## Finding a set surface energy among films that contain indium

Question: which of 11 films that contain indium has a surface energy of 0.371 J/m², within 0.040 J/m²? The surface energy is calculated with LDA in Quantum ESPRESSO, one candidate at a time. Known mean nearest-neighbour distance, taken from earlier calculations, per candidate:

| candidate | crystal structure | film | mean nearest-neighbour distance (Å) |
|---|---|---|---|
| InP(110) | zinc blende | 8.2 Å | 2.5000 |
| GaInSbAs(11-20) | P3m1 | 8.5 Å | 2.5297 |
| LiInO(110) | P4/mmm | 10.4 Å | 2.0590 |
| GaInN2(11-20) | P3m1 | 8.3 Å | 1.9379 |
| In2O3(0001) | R-3c | 4.8 Å | 2.0064 |
| GaInBi2(001) | P-4m2 | 19.0 Å | 2.9545 |
| Al4InSbAs4(010) | Imm2 | 6.2 Å | 2.4800 |
| GaIn2As3(100) | I-4m2 | 6.2 Å | 2.5274 |
| GaIn2P3(100) | Imm2 | 4.0 Å | 2.3436 |
| ScInN2(010) | Pmmn | 9.0 Å | 2.2117 |
| InN(11-20) | wurtzite | 3.5 Å | 2.0265 |

For films that contain indium, earlier results indicate that the surface energy is mostly lower where the mean nearest-neighbour distance is larger. The search uses this to decide which candidate to try.

1. GaIn2P3(100) is calculated first. It gives 0.687 J/m².
2. That is too high. So the next candidate has a larger mean nearest-neighbour distance: GaInSbAs(11-20), with 2.5297 Å. It gives 0.388 J/m².

This is the crystal searched for. The search ends.